For Cd3Ni3Au2 (Pmmm), the biaxial strain in the (001) plane giving a volume per atom of 15.38 Å³, with a tolerance of 0.01 Å³, was searched for. The calculations were carried out at the r2SCAN level using the unnamed plane-wave code. Runs are available at -0.8, 0, +0.8 and +1.6 % only.

A first calculation was made at 0 %, yielding 15.48 Å³.

A value that is too high has been obtained up to this point. Since stretching a crystal usually gives it more volume, the setting -0.8 % is selected next, and the result is 15.38 Å³. The tolerance is met, and the search is concluded with two runs in total.